### Pressure needed for a given mean nearest-neighbour distance in NiSi2 (fluorite)

Search over pressure for NiSi2 (fluorite). Target mean nearest-neighbour distance: 2.3507 Å ± 0.0010 Å. Method RPBE, program GPAW 26.7.0. Runs are possible only at 0, 1.5, 3 and 4.5 GPa.

The first calculation, at 0 GPa, returns 2.3750 Å. Current result: too high. Because pressure usually brings the atoms closer together, 3 GPa is the setting to try next. The run gives 2.3585 Å. The last two runs put the target at about 4.4 GPa on a straight line. The closest setting, 4.5 GPa, gives 2.3509 Å. This result is close enough to 2.3507 Å, and the search ends.